At which pressure does the volume per atom of ZrHf2TiO8 (Pmm2) reach 10.237 Å³, within 0.010 Å³? Calculations with PET-OMAD-S+D3(BJ) in UPET answer this. Runs can only be done at 0, 1.5, 3 and 4.5 GPa. Nothing in between is available.

Starting at 0 GPa, the calculation returns 10.463 Å³.

So far the result is too high. It is known that pressure lowers the volume per atom. This points to 1.5 GPa as the next setting, and it gives 10.381 Å³.

From a linear estimate through the last two points, the target lies near 4.1 GPa. The closest available setting, 4.5 GPa, yields 10.231 Å³.

This meets the tolerance, which ends the search after three runs.